Mean nearest-neighbour distance screening across crystals of space group R-3

Among 12 crystals of space group R-3, a crystal with a mean nearest-neighbour distance of 1.876 Å ± 0.009 Å is sought. Candidates are calculated one by one with PBEsol in VASP 6.6.1.

The mean atomic mass of each candidate is already known:

| candidate | mean atomic mass (u) |
|---|---|
| NbAg2OsO6 | 59 |
| Lu4Ti3O12 | 54 |
| Li8VO6 | 13 |
| Mg6WSeO12 | 30 |
| CaLu2FeO6 | 54 |
| YAl3O6 | 27 |
| ZrWH2O6 | 37 |
| CaY2FeO6 | 37 |
| ScAl3O6 | 22 |
| La2MgHfO6 | 58 |
| NiMo6Te8 | 110 |
| Hf3SiO8 | 58 |

In earlier results for crystals of space group R-3, mean atomic mass and mean nearest-neighbour distance mostly rise together, with a higher mean atomic mass corresponding to a larger mean nearest-neighbour distance. Candidates are chosen accordingly.

YAl3O6 is taken first. Result: 1.899 Å.

The value is above the target. The next candidate, ScAl3O6, has a lower mean atomic mass (22 u) and gives 1.880 Å.

This crystal satisfies the tolerance for the target value 1.876 Å, which ends the search after two runs.